**Search for a prescribed volume per atom among crystals of four elements**

Among 14 crystals of four elements, we seek one with a volume per atom of 15.37 Å³ ± 0.80 Å³, computing candidates in turn with PBEsol using VASP 6.6.1. Already known for all candidates is the mean atomic mass, shown below.

```
candidate,mean atomic mass (u)
ZrHfGe2O8 (P-4m2),45.2
KScPb2Se6 (Amm2),97.2
Cd4Si3GeN8 (P1),44.9
Ti2WSi2Ge4 (C2),69.6
NiPdRuSi6 (Imm2),48.3
ScAl2BN4 (P3m1),20.7
CdCu2GeTe4 (Ama2),102.8
ZnCo3Au3Pd (P4mm),117.4
MgZn2CuO4 (Pm),35.3
HfTi4C2N3 (R3m),43.6
Na3CaBiSe4 (P-43m),70.4
ZrHfPd2Si4 (Pm),74.4
Sr3CaZn2N4 (Amm2),49.0
ScGaIn2N4 (P3m1),50.0
```

Earlier results for crystals of four elements show that a higher mean atomic mass mostly goes with a larger volume per atom, which guides the choice. For CdCu2GeTe4, the first candidate, the volume per atom is 28.05 Å³. The value is too high. ScGaIn2N4, with a lower mean atomic mass (50.0 u), gives 14.15 Å³. Too low. A higher mean atomic mass is needed, so Na3CaBiSe4 (mean atomic mass 70.4 u) is calculated, giving 31.39 Å³. To lower the result, the next candidate has a lower mean atomic mass: Ti2WSi2Ge4 at 69.6 u, yielding 14.66 Å³. This crystal meets the target of 15.37 Å³, ending the search after four runs.